### The volume per atom of TiFeBi2O6 (R-3) as a function of biaxial strain in the (0001) plane

My aim in this section is to find the biaxial strain in the (0001) plane at which TiFeBi2O6 (R-3) attains a volume per atom of 11.952 Å³, to within 0.050 Å³. The calculations were done with r2SCAN, using VASP. The available data are limited to the settings -3, -1.5, 0, +1.5 and +3 %.

The first run, at +1.5 %, gives 12.722 Å³. It is known that stretching a crystal usually gives it more volume. With the current value too high, this points me towards -1.5 %, where the result is 12.198 Å³. Drawing a straight line through the two most recent points, I expect the target at about -2.9 %. The nearest setting I can use is -3 %, giving 11.979 Å³. This lies within the tolerance of the target, so I end the search here, after three runs.